The question is at which biaxial strain in the (001) plane the mean nearest-neighbour distance of SrCaTi2O6 (I-42m) reaches 2.047 Å, within 0.002 Å. Calculations with PBEsol in GPAW 26.7.0 answer it. Calculations are available only at -4.5, -3, -1.5 and 0 %, so the answer must be chosen from these settings.

At 0 %, the starting point, the result is 2.061 Å. The value so far is too high. Since stretching a crystal usually moves its atoms apart, the next run uses −1.5 %, which gives 2.048 Å. The target of 2.047 Å is thereby reached within the tolerance, after two runs in total.